We look for the biaxial strain in the (111) plane that brings the density of K2Sn2O3 (I2_13) to 4.20 g/cm³, to within 0.01 g/cm³, calculating with PET-MAD-S 1.6 in UPET 0.3.1. The settings available for the runs were -0.8, 0, +0.8 and +1.6 %, and no others.

Our first run is at +0.8 %, and it comes out at 4.09 g/cm³.

The value so far is too low. Since stretching a crystal usually lowers its density, the next setting should lie on the side that corrects this, so we try -0.8 %, which gives 4.20 g/cm³.

The result is within the tolerance, so the search is complete after two runs in total.